The aim is to find the strain along [0001] under uniaxial stress that brings the band gap of Cd3SeS2 (P3m1) to 0.469 eV within 0.006 eV, using PBEsol calculations performed in VASP. The available runs are restricted to the settings -1, 0, +1 and +2 %.

The initial run is made at 0 % and gives 0.546 eV. As the value is too high and its dependence on the setting is not yet known, the next run is placed at -1 %. It gives 0.579 eV. A linear estimate from the last two runs places the target near +2.3 %. The closest setting available, +2 %, yields 0.468 eV. The value is within the tolerance of the target, so the search stops here, after three runs in total.